At which share of Rb replaced by Cs does the formation energy of Rb4CuIrC4 (P-3m1) reach 0.2196 eV/atom? A deviation of 0.0020 eV/atom is allowed. The runs use PBEsol in VASP 6.6.1. The settings at which a calculation may be performed are restricted to 0, 25, 50, 75 and 100 %.

At 0 %, the first run yields 0.2402 eV/atom. The first value was too high. It came from a setting at the end of the range. Every other setting lies on the same side. We try 50 % and get 0.2288 eV/atom. A linear estimate puts the target near 90 %. The nearest setting available is 100 %. There the result is 0.2079 eV/atom. The last two runs give a straight line. That line hits the target at roughly 72 %. So the next run is at 75 %. It yields 0.2201 eV/atom. The value is close enough to the target. No further runs are needed.